Search over strain along [11-20] under uniaxial stress for a set minimum direct gap of Li2ZrN2 (P-3m1)

The task is to find the strain along [11-20] under uniaxial stress for which the minimum direct gap of Li2ZrN2 (P-3m1) equals 2.31 eV, allowing 0.02 eV. Runs are done with PBEsol in Quantum ESPRESSO 7.5. Possible settings for the runs: -1, 0, +1 and +2 % only.

Starting at 0 % gives 2.37 eV.

That is above the target. With only one point the direction is unclear, so a second run at -1 %, giving 2.28 eV.

Neither -1 % nor 0 % is within tolerance, though the target (2.31 eV) lies between their results and the two are neighbouring settings. The closer of the two is -1 %, with 2.28 eV. By straight-line interpolation the target would be reached near -0.7 %.